Adjusting biaxial strain in the (100) plane to reach a chosen density in BaB2S4 (Cc)

This search looks for the biaxial strain in the (100) plane at which BaB2S4 (Cc) reaches a density of 3.315 g/cm³, within 0.009 g/cm³. I ran the calculations with PBEsol+D3 in SIESTA 5.4.2. Calculations can be carried out at -1.2, 0, +1.2 and +2.4 % and at no other setting.

I started at 0 % and obtained 3.389 g/cm³. The value so far is too high. Since stretching a crystal usually lowers its density, I moved to +1.2 %, which gave 3.343 g/cm³. From a straight line through the last two runs I expected the target near +1.9 %. The run at +2.4 %, the nearest setting, gave 3.300 g/cm³. I found no setting that gives 3.315 g/cm³ within the tolerance. The settings +1.2 % and +2.4 % are adjacent, and their results lie on either side of the target without reaching it. Of the two, +2.4 % comes closest with 3.300 g/cm³. Interpolating linearly, the target would be reached at about +2.0 %.